We wish to determine the strain along [001] under uniaxial stress for which ZnHgS2 (P2) has a uniaxial stress of -1.57 GPa, allowing a tolerance of 0.20 GPa. Each trial is a calculation with PBEsol, carried out in VASP. Only the settings -2.4, -1.2, +1.2 and +2.4 % may be used for runs. Intermediate values are not accessible.

We begin at +1.2 %, which yields 0.84 GPa.
Because more stretching needs more tensile stress, a result that is too high tells us on which side of the current setting to look. The next run uses -1.2 % and yields -0.82 GPa.
A linear estimate from the last two results places the target near -2.3 %. We therefore run at -2.4 %, the nearest setting available, and obtain -1.62 GPa.
This value is close enough to -1.57 GPa, and the search is complete after three runs.